Selecting from crystals of space group P-4m2 by maximum zone-centre phonon frequency without LO shift

Calculations with PBEsol in VASP 6.6.1 were run on 8 crystals of space group P-4m2, one at a time, to find one whose maximum zone-centre phonon frequency without LO shift reached 353.35 cm⁻¹ within 8.00 cm⁻¹.

For each candidate the bulk modulus had been calculated before. The table gives these values.

| candidate | bulk modulus (GPa) |
|---|---|
| AlIn3Sb4 | 45 |
| Hg2TeSe | 46 |
| Hg4TeS3 | 54 |
| AlIn3As4 | 59 |
| Mg2TeSe | 42 |
| GeSiC2 | 204 |
| LiAgPbN2 | 85 |
| AlInBi2 | 39 |

Earlier results for crystals of space group P-4m2 showed that those with a higher bulk modulus mostly had a higher maximum zone-centre phonon frequency without LO shift. This guided the choice of candidates.

A first calculation on LiAgPbN2 gave a maximum zone-centre phonon frequency without LO shift of 458.22 cm⁻¹. The last result was above the target. Next was Hg4TeS3, chosen for its lower bulk modulus of 54 GPa, and it gave 252.84 cm⁻¹. From a straight line through the last two points, the target lay at a bulk modulus of about 69 GPa. AlIn3As4, at 59 GPa, was the closest match left, and it gave 339.21 cm⁻¹. Stopped the search after three runs. The results and the search rule placed the bulk modulus of the wanted crystal between 59 GPa and 85 GPa. No remaining candidate had a bulk modulus in that range. The closest was AlIn3As4, with 339.21 cm⁻¹.